The question was at which biaxial strain in the (001) plane the density of states near the Fermi level of Nb3Sn (Pm-3n) would come to 1.38 states/eV per atom, with a tolerance of 0.02 states/eV per atom. Calculations with WC in SIESTA were used to answer it. All structures used here had first been relaxed with r2SCAN. Only the settings 0, +1, +2 and +3 % were accessible to the calculations.

Starting at +2 %, the calculation returned 1.30 states/eV per atom. The value was below the target. Since a single run gave no direction, we tried 0 % next, which gave 1.54 states/eV per atom. A straight line through the last two runs reached the target at about +1.3 %. The nearest available setting was +1 %, which gave 1.38 states/eV per atom. The value fell within the tolerance around the target of 1.38 states/eV per atom, which ended the search.